Search over 14 crystals of two elements for a bulk modulus of 110 GPa, within 7 GPa. One PET-OMat-S calculation per candidate, run in UPET. The table lists the mean nearest-neighbour distance of each candidate, taken from earlier calculations.

```
candidate    structure  mean nearest-neighbour distance (Å)
Ni4Rh             R-3m                                2.494
Mg3Bi2           P-3m1                                2.999
Ge7Sn3            Imm2                                2.560
InP          NiAs type                                2.788
Cu3Ge       Cu3Au type                                2.625
CoNi            P4/mmm                                2.458
Ag5Sn              R32                                2.958
AgMo3            Pm-3n                                2.596
Na9Ga4            Cmcm                                2.974
ZrZn         CsCl type                                2.893
HgTe       zinc blende                                2.888
VRu               Imma                                2.546
GaCo         CsCl type                                2.497
Sn3N4            I-43d                                2.076
```

The choice of candidates follows a trend seen earlier for crystals of two elements. Those with a larger mean nearest-neighbour distance mostly have a lower bulk modulus.

The first candidate is InP. Its bulk modulus comes out as 71 GPa.

The result is too low. Moving to a smaller mean nearest-neighbour distance, Cu3Ge at 2.625 Å gives 114 GPa.

The result is close enough to 110 GPa, and the search ends with this crystal.